### The ionisation energy of films that contain magnesium and the choice of a crystal

Among 12 films that contain magnesium, one with an ionisation energy of 5.20 eV, within 0.07 eV, is sought. Candidates are calculated one at a time with r2SCAN+rVV10 in VASP. Structural relaxation had been carried out separately, with PBEsol. For each candidate the band gap is known from earlier calculations and appears in the following table.

| candidate | crystal structure | film | band gap (eV) |
|---|---|---|---|
| MgTiO3(0001) | – | 9 Å, Mg at the surface | 4.1 |
| Mg3Zn5Sn2O10(11-20) | – | 8 Å, Sn at the surface | 2.2 |
| MgTi2SnO6(0001) | – | 9 Å, Sn at the surface | 3.2 |
| MgSnN2(11-20) | R3m | 3.4 Å | 1.5 |
| MgZn4S5(100) | I-4 | 4.3 Å | 2.5 |
| MgZnO2(001) | I4_1/amd | 10.6 Å | 1.9 |
| MgZn2S3(11-20) | R3m | 7.7 Å | 3.4 |
| Mg4CdS5(100) | I-4m2 | 4.0 Å | 3.4 |
| MgCd2Te3(010) | Imm2 | 13.7 Å | 2.1 |
| MgTi2GeO6(0001) | – | 9 Å, Ge at the surface | 2.7 |
| MgHg4Te5(100) | I-4m2 | 9.2 Å | 1.1 |
| SrMgTi2O6(0001) | – | 9 Å, Sr at the surface | 2.9 |

Earlier results for films that contain magnesium show that those with a larger band gap mostly have a higher ionisation energy. The choice of candidate follows this rule. The search starts with MgTi2GeO6(0001), which gives 6.52 eV. Too high. Moving to a smaller band gap, the next candidate is MgSnN2(11-20) (1.5 eV), which gives 5.59 eV. Since the result is too high, MgHg4Te5(100) is taken next, with its smaller band gap of 1.1 eV. It gives 5.24 eV. This crystal is therefore the one sought, found after three runs.